The effective hole mass of Si4SnC5 (R3m) is to be brought to 1.979 mₑ, within 0.040 mₑ, by choosing the biaxial strain in the (0001) plane. GFN1-xTB calculations in tblite are used. The possible settings are -1.5, 0, +1.5 and +3 %. Values between them were not calculated.

The first run, at 0 %, gives 1.173 mₑ. The value is too low. With only one run, the direction is unclear. A run at +1.5 % gives 1.242 mₑ.

The last step went the right way but not far enough. The next run is at +3 %, further on. It gives 1.965 mₑ. The value is within the tolerance of the target, so the search stopped.